### Searching crystals that contain sulfur for a target minimum direct gap

The question here is which of 13 crystals that contain sulfur has a minimum direct gap of 4.5 eV, to within 0.2 eV. We calculate the minimum direct gap for one candidate at a time with revPBE in GPAW. Before these calculations, all structures had been relaxed using PBEsol. The mean atomic mass of all candidates is already available, as shown in the following table.

| candidate | mean atomic mass (u) |
|---|---|
| PbS (rock salt) | 120 |
| KY3TeSeS3 (P-6) | 68 |
| Li2SO4 (Cmcm) | 16 |
| AlCdSbS4 (I-4) | 56 |
| Mg3SeS2 (I4/mmm) | 36 |
| Na6LiAgS4 (C2/m) | 32 |
| Mg2ZnS3 (P-3m1) | 35 |
| AlGaS3 (C2/m) | 39 |
| TiPbSO2 (Pmm2) | 64 |
| Pb3SeS2 (I4/mmm) | 127 |
| ZnSO4 (F-43m) | 27 |
| ZrSO (P2_13) | 46 |
| MgPbSeS (R3m) | 86 |

The choice is guided by earlier results for crystals that contain sulfur, in which candidates with a higher mean atomic mass mostly have a smaller minimum direct gap.

The first candidate is Pb3SeS2, and its minimum direct gap comes out as 0.4 eV. Too low, then, so we look for a lower mean atomic mass and pick ZrSO (46 u). The result is 3.1 eV. Since the value is too low, a crystal with a lower mean atomic mass comes next. That is ZnSO4, at 27 u, and it yields 4.6 eV. This is the crystal in question, found after three runs.